For WMoO6 (Cmm2), the strain along [001] under uniaxial stress is sought that brings the transverse strain to 1.3 %, within 0.1 %, using r2SCAN calculations in VASP 6.6.1. No setting other than -3, -1.5, +1.5 and +3 % can be run.

The first run, at +3 %, gives −0.9 %. The current value is too low, and a crystal that is stretched in one direction usually shrinks across it. This points to +1.5 % as the next setting. It gives −0.5 %. That moved toward the target but fell short, so the search continues to −3 %, which gives 1.3 %. The result lies close enough to 1.3 %, within the tolerance, and the search is complete.